## Matching a set electronic permittivity for ZrS2 (CdI2 type) by varying the biaxial strain in the (0001) plane

The electronic permittivity of ZrS2 (CdI2 type) is calculated at several values of biaxial strain in the (0001) plane with PBE+D3(BJ) in VASP, until it reaches 10.5 to within 0.1. Calculations are available only at -2.4, -1.6, -0.8 and 0 %.

Starting at 0 %, the result is 10.1. A value below the target from the first run, taken at an end of the range, leaves only one direction open. Next in that direction is -0.8 %, with a result of 10.5. That is close enough to the target of 10.5, and the search stops after two runs.